Among 12 crystals with the rock-salt structure, I look for a refractive index of 1.63 within 0.04. Each candidate is calculated in turn with r2SCAN in the unnamed plane-wave code. For each candidate, earlier calculations provide the minimum direct gap, which I list below.

\begin{tabular}{lr}
\hline
candidate & minimum direct gap (eV) \\
\hline
RbH & 3.323 \\
BaSe & 2.594 \\
LiCl & 7.294 \\
BaTe & 2.363 \\
KCl & 5.826 \\
RbF & 6.474 \\
CaTe & 3.062 \\
MgSe & 3.439 \\
MgTe & 2.854 \\
KH & 3.878 \\
CsF & 6.226 \\
LiBr & 5.876 \\
\hline
\end{tabular}

Earlier results for crystals with the rock-salt structure show that those with a larger minimum direct gap mostly have a lower refractive index. I use this trend to guide the choice of the next candidate. RbF is calculated first and gives 1.43. With the result below the target, I move to KCl, whose minimum direct gap of 5.826 eV is smaller. The calculation gives 1.50. Since the value is too low, the next candidate should have a smaller minimum direct gap. I take MgSe (3.439 eV), which yields 2.40. Too high. A crystal with a larger minimum direct gap comes next, namely KH at 3.878 eV, which gives 1.60. This crystal is the one sought, as its value is close enough to 1.63 to meet the tolerance.